This search asks which of 13 crystals that contain cadmium reaches a formation energy of -1.28 eV/atom, within 0.04 eV/atom. We use rev-vdW-DF2 in VASP and calculate one candidate at a time. The table below lists the mean nearest-neighbour distance for each candidate, taken from earlier calculations.

```
candidate            mean nearest-neighbour distance (Å)
Mg3CdS4 (P4mm)                                      2.50
CdSnI2Br2 (C2/m)                                    2.92
Mg2CdGeS4 (Cm)                                      2.56
Cd2SO4 (P2/c)                                       1.73
CdH2O2 (P-3m1)                                      1.25
CdSnSe2 (P4/nmm)                                    2.79
Cd2CuCl2O2 (I4/mmm)                                 2.31
ZnCdO2 (P4/mmm)                                     2.12
ZnCd2O3 (P4mm)                                      2.15
CdPtCl6 (R-3m)                                      2.38
CdHgS2 (P-6m2)                                      2.49
Mg2ZnCdO4 (P4mm)                                    2.05
CdSnCl4 (C2/m)                                      2.70
```

Among crystals that contain cadmium, earlier results show that the formation energy is mostly higher when the mean nearest-neighbour distance is larger. This guided which candidate we tried. We start with ZnCdO2. Its formation energy is -1.08 eV/atom. Since we are above the target, we look for a smaller mean nearest-neighbour distance. For Cd2SO4 it is 1.73 Å, and the result is -1.27 eV/atom. That matches the target of -1.28 eV/atom, and so this crystal is the one sought. The search took two runs in total.